**Setting the density of states near the Fermi level of FeCo2Ni5 (Pm) by share of Ni replaced by Pd**

At which share of Ni replaced by Pd does the density of states near the Fermi level of FeCo2Ni5 (Pm) reach 1.121 states/eV per atom, within 0.002 states/eV per atom? PBEsol calculations in VASP 6.6.1 are used to find out. Runs are available only at 0, 40, 60, 80 and 100 %.

The search starts at 100 %, where the value is 1.011 states/eV per atom. The first result, obtained at the outermost setting, is under the target. All remaining settings therefore lie in one direction, and the next run, with 80 %, gives 1.055 states/eV per atom.

The last step went the right way but not far enough, so the next run is at 40 %. It gives 1.127 states/eV per atom. Since the runs at 40 % and 80 % bracket the target, 60 % is tried next and gives 1.121 states/eV per atom. The result matches the target of 1.121 states/eV per atom within the tolerance, so the search stops after four runs.

The runs described above are summarized below in chronological order.

| share replaced (%) | DOS within 0.4 eV of the Fermi level (states/eV per atom) |
|---|---|
| 100 | 1.011 |
| 80 | 1.055 |
| 40 | 1.127 |
| 60 | 1.121 |